Goal: among 9 crystals with the wurtzite structure, find one with a volume per atom of 28.20 Å³ (tolerance 0.50 Å³). Each candidate is calculated separately in VASP 6.6.1 at the revPBE+D3(BJ) level. Known mean atomic masses of the candidates:

| candidate | mean atomic mass (u) |
|---|---|
| GaP | 50.3 |
| BN | 12.4 |
| BP | 20.9 |
| CdSe | 95.7 |
| GaAs | 72.3 |
| ZnS | 48.7 |
| TiH | 24.4 |
| AlN | 20.5 |
| SiC | 20.0 |

For crystals with the wurtzite structure, earlier results link a higher mean atomic mass with a larger volume per atom in most cases. Candidates are picked with this in mind. Beginning with GaAs gives 22.59 Å³. The result is below target. Next comes CdSe, whose mean atomic mass is higher at 95.7 u, and it gives 28.40 Å³. This is the crystal that was looked for, so the search stops here.